For Sr2MgTeO6 (P4/mmm), the pressure is sought at which the lattice parameter c equals 8.003 Å within a tolerance of 0.009 Å. The calculations are done with LDA in VASP. The settings for which runs can be made are limited to 0, 2, 4 and 6 GPa. Values between or beyond these cannot be calculated.

A first run is made at 2 GPa. It gives 8.065 Å. With the value too high, the choice of the next setting follows from physics: pressure usually shortens the lattice parameters. The run at 6 GPa gives 7.952 Å.

The straight line through the two most recent results meets the target at roughly 4.2 GPa. At 4 GPa, the nearest setting available, the result is 8.006 Å. The target is thus met within the tolerance, and the search concludes after three runs.